# Dependence of the density of MnSe (NiAs type) on biaxial strain in the (0001) plane

The biaxial strain in the (0001) plane at which the density of MnSe (NiAs type) reaches 5.604 g/cm³, within 0.010 g/cm³, is determined from PBE calculations performed with GPAW. The accessible settings were limited to 0, +1, +2 and +3 %, and no intermediate values were considered.

A value of 5.826 g/cm³ results from the initial calculation at 0 %.
The current value was too high. Given that stretching a crystal usually lowers its density, a run at +1 % was carried out, and 5.751 g/cm³ was found.
A linear estimate from the last two runs places the target near +3.0 %, so the closest available setting, +3 %, is used next and yields 5.610 g/cm³.
The target of 5.604 g/cm³ is thus met within the tolerance, and no further runs were required.